The task is to find the thickness of a film with (001) faces that brings the ionisation energy of TiO2 (Pnma) to 6.34 eV, within 0.01 eV. Each run is a PBE calculation in VASP. Only the settings 4.5, 9, 13.6 and 18.1 Å are open to us.

The search starts at 9 Å, which gives 6.57 eV.

This value is too high. One run does not show which way to go. So a second run is made at 4.5 Å, and it gives 6.34 eV.

That result is close enough to the target of 6.34 eV. The search stops here.